At which biaxial strain in the (001) plane does the lattice thermal conductivity at 300 K of InAlSb2 (P-4m2) reach 12.01 W/(m K), within 0.10 W/(m K)? PET-OMAD-S calculations in UPET 0.3.1 answer this. No setting other than -2.25, -1.5, -0.75 and 0 % can be run.

Starting at -2.25 %, the value is 11.05 W/(m K). The opening run, at an extreme setting, gave too low a value. That leaves settings on a single side. Next is -0.75 %, with a result of 12.77 W/(m K).

A straight line through the last two runs reaches the target at about -1.41 %. The nearest available setting, -1.5 %, gives 12.05 W/(m K). The value falls within the tolerance, and no further runs are needed.

Each run mentioned above appears in the table below, earliest first.

| strain (%) | lattice thermal conductivity at 300 K (W/(m K)) |
|---|---|
| -2.25 | 11.05 |
| -0.75 | 12.77 |
| -1.5 | 12.05 |